Search among 10 crystals that contain aluminium for a minimum direct gap of 2.243 eV, tolerance 0.100 eV. Method: LAK in VASP 6.6.1, one candidate per run. The input structures had already been relaxed using PBE. The search starts from the known mean atomic mass of each crystal, listed here.

| candidate | mean atomic mass (u) |
|---|---|
| AlGa4As5 (R3m) | 68 |
| ScAlO3 (R32) | 24 |
| Al4SbAsP2 (Cm) | 46 |
| AlGaIn2N4 (Fmm2) | 48 |
| Al2In2AsP3 (R3m) | 56 |
| BaHfAl2O6 (P4/mmm) | 47 |
| YScAl2N4 (Pmm2) | 30 |
| AlInCu2O4 (P2/m) | 42 |
| Al4GaIn2P7 (Imm2) | 45 |
| LaScAl2O6 (R32) | 33 |

The choice follows a trend seen in earlier results. For crystals that contain aluminium, those with a higher mean atomic mass mostly have a smaller minimum direct gap.

The first run is on LaScAl2O6. It gives 4.426 eV. Too high, so we look for a higher mean atomic mass. Al2In2AsP3 has 56 u. It gives 2.248 eV. That matches the target of 2.243 eV. This is the crystal sought.